At what strain along [1-100] under uniaxial stress does the c-axis lattice thermal conductivity at 300 K of AlN (wurtzite) reach 260.0 W/(m K), within 3.0 W/(m K)? This is determined by calculations with PBEsol in VASP 6.6.1. Calculations are possible at -3, -1.5, 0, +1.5 and +3 % and at no other settings.

The initial run at 0 % gives a value of 283.9 W/(m K). Too high. With one run only, the direction is unclear, and a second run at -3 % is made. It yields 298.4 W/(m K). The direction was wrong, and so the next run is made at +1.5 %. It yields 270.1 W/(m K). By a linear estimate from the last two runs, the target lies near +3.1 %. The closest available setting, +3 %, gives 253.4 W/(m K). Neither +1.5 % nor +3 % gives a result within the tolerance, although the target of 260.0 W/(m K) lies between them and no setting exists between the two. Of these, +3 % is closer, with 253.4 W/(m K). By a straight line between the two results, the target would be reached at about +2.4 %.